The task was to find the strain along [001] under uniaxial stress that brought the mean nearest-neighbour distance of Au2PdPt (P2/m) to 2.8585 Å, within 0.0005 Å. Calculations were done with PBE in Quantum ESPRESSO 7.5. The available runs covered 0, +0.5, +1 and +1.5 % and no other settings.

At +1 %, the first result was 2.8550 Å. The result fell short of the target. To find the direction, a second run followed at 0 %, which gave 2.8600 Å. A linear estimate from the last two runs put the target near +0.30 %, so we ran at +0.5 %, the closest setting available. It gave 2.8588 Å. The value was within the tolerance, which ended the search.